The goal is a mean nearest-neighbour distance of 2.412 Å for Al2AsP (P3m1), with a tolerance of 0.001 Å, and the setting we vary is the pressure. Each run is a PET-OMat-S calculation in UPET. Runs exist for 0, 0.5, 1, 1.5 and 2 GPa. Those are the only settings we can pick from.

The first run, at 2 GPa, gives 2.397 Å. The value so far is too low. We know that pressure usually brings the atoms closer together, so the next setting should lie on the side that corrects this. That points to 1 GPa, which gives 2.407 Å. A straight line through the last two results hits the target at roughly 0.50 GPa. The nearest setting to that is 0.5 GPa, which gives 2.412 Å. That meets the target of 2.412 Å within the tolerance. The search took three runs in total.